## Cu3BiS3 (P2_12_12_1) and the biaxial strain in the (100) plane needed for a target minimum direct gap

At which biaxial strain in the (100) plane does the minimum direct gap of Cu3BiS3 (P2_12_12_1) reach 1.533 eV, within 0.020 eV? Calculations with HSE06 in VASP answer this. A prior relaxation with PBE fixes the crystal structures used here. Only the settings -3.6, -2.4, -1.2 and 0 % are available for calculation.

The search opens at -1.2 % with a result of 1.422 eV.

That is too low, and one run does not show which way to go, so we try -3.6 %. It gives 1.239 eV.

A linear estimate places the target around +0.3 %. We take the nearest setting, 0 %, and obtain 1.546 eV.

This one is within the tolerance, and the search finishes.